Calculations with r2SCAN+rVV10 in the unnamed code are used to identify which of 11 crystals that contain germanium reaches a minimum direct gap of 0.79 eV, within 0.06 eV. The candidates are treated one at a time. The geometries were not optimised in these calculations but taken from an earlier relaxation with rVV10.

The mean atomic mass is already known for each candidate and is listed in the following table.

| candidate | mean atomic mass (u) |
|---|---|
| Ge4Te2SeS (Pm) | 82 |
| GeSb2Te2S2 (R3m) | 91 |
| GeSnBi4S8 (C2/m) | 92 |
| GaGeSnSbS5 (P3m1) | 60 |
| MgGeSe2 (P4mm) | 64 |
| GeSnBi4Te8 (C2/m) | 146 |
| GeSnO4 (P-3m1) | 43 |
| GeSb2Te2Se2 (Cm) | 104 |
| GeSnO2 (P4/nmm) | 56 |
| GeCl2 (CdI2 type) | 48 |
| GePbO2 (P4/nmm) | 78 |

In crystals that contain germanium, as earlier calculations show, a higher mean atomic mass mostly coincides with a smaller minimum direct gap. The search takes this tendency as its guide.

Calculated first, GeSnO2 has a minimum direct gap of 1.20 eV. Too high, then. Moving to a higher mean atomic mass leads to MgGeSe2 (64 u), for which the calculation returns 0.76 eV. That matches the target of 0.79 eV, so this crystal is the one being looked for.